## Screening crystals of space group P4/mmm that contain copper by bulk modulus

Which of the 14 crystals of space group P4/mmm that contain copper has a bulk modulus of 169.6 GPa, within 5.0 GPa, is found by calculating candidates in turn with PBE in VASP. The following table lists the formation energy of each candidate, known from earlier calculations.

\begin{tabular}{lr}
\hline
candidate & formation energy (eV/atom) \\
\hline
NaCuF2 & -1.7417 \\
Ta2Cu & 0.6727 \\
CuSnPF & -0.6689 \\
Zr4CuHg & -0.1534 \\
CaCuSe2 & -0.8995 \\
TiGaCu6 & -0.0346 \\
Al2CuRu & -0.5099 \\
CaCuO2 & -1.7872 \\
CuAu & -0.0583 \\
TaCu & 0.1340 \\
NiCu & 0.0482 \\
Al5Ni2Cu3 & -0.3750 \\
NaCuBr2 & -0.8396 \\
Zr2CuOs & -0.3443 \\
\hline
\end{tabular}

Among crystals of space group P4/mmm that contain copper, a higher formation energy has mostly gone with a higher bulk modulus in earlier results. The search uses this as a guide. The search begins with Zr2CuOs, which gives 153.8 GPa. The value is below the target. The next candidate, CuAu, has a higher formation energy of -0.0583 eV/atom and yields 140.9 GPa. Contrary to the rule of thumb, CuAu lies further from the target. Hence the formation energy does not decide alone, and the search goes on. To raise the result, TaCu is taken next, with a higher formation energy of 0.1340 eV/atom. It gives 176.4 GPa. From the last two results, a straight line places the target near a formation energy of 0.0972 eV/atom. Nearest among those left: NiCu (0.0482 eV/atom). Result: 168.2 GPa. The tolerance is met, and the search ends with this crystal.